Finding the strain along [0001] under uniaxial stress that gives TlGeI3 (R3m) a specified minimum direct gap

For TlGeI3 (R3m), the strain along [0001] under uniaxial stress is sought at which the minimum direct gap equals 1.14 eV within a tolerance of 0.01 eV. The calculations are done with r2SCAN in VASP. Calculations can be carried out only at the following settings: -0.8, 0, +0.8 and +1.6 %.

At +1.6 %, the first calculation yields 1.19 eV. The first run, at the extreme setting, gave a value that was too high, which leaves only one direction open. The run at +0.8 % comes next and yields 1.14 eV. This result is acceptable within the tolerance, which ends the search.